Here we have 11 crystals that contain iron, and we want the one whose net spin moment per atom is 1.351 μB, within 0.070 μB. We'll compute net spin moment per atom candidate by candidate with PBE in Quantum ESPRESSO 7.5.

Earlier calculations give us the mean nearest-neighbour distance for each candidate, listed here:

| candidate | mean nearest-neighbour distance (Å) |
|---|---|
| ZnCrGaFe (P4mm) | 2.5780 |
| Mn2FeNi (P4/mmm) | 2.4503 |
| Fe5CoRh4 (P4/m) | 2.5426 |
| Ga2Fe3Co3C (P4mm) | 2.1768 |
| FeCo2Pd (P4mm) | 2.5044 |
| Fe2Co (Fmmm) | 2.4526 |
| MnFeNiPt (Pmmm) | 2.6280 |
| NbFePb2O6 (Pmm2) | 1.9932 |
| Ba2FeMoO6 (Fm-3m) | 2.1600 |
| ZnCrTlFe (P4mm) | 2.6751 |
| FeCl2 (rutile) | 2.4434 |

Here's a helpful pattern: among crystals that contain iron, the mean nearest-neighbour distance and the net spin moment per atom tend to rise together. A larger mean nearest-neighbour distance mostly means a larger net spin moment per atom.

Our first calculation is for Fe5CoRh4, and it gives 2.141 μB. Too high. Next is Ga2Fe3Co3C, whose mean nearest-neighbour distance is smaller at 2.1768 Å, and it gives 0.812 μB. Too low. Next is FeCl2, whose mean nearest-neighbour distance is larger at 2.4434 Å, and it gives 1.333 μB. This crystal fits, and the search ends after three runs.